Using VASP with PBEsol, I searched for the pressure at which the volume per atom of CrB (I4_1/amd) comes to 7.793 Å³, within 0.020 Å³. The runs are limited to the following settings: 0, 5, 10 and 15 GPa.

At 0 GPa the result is 8.126 Å³.

The value so far is too high. Since pressure lowers the volume per atom, the next run goes to 10 GPa, which gives 7.891 Å³.

The last two runs, joined by a straight line, hit the target at roughly 14.2 GPa. 15 GPa is the nearest setting I can use, and it gives 7.786 Å³.

Close enough to the target of 7.793 Å³. Done after three runs.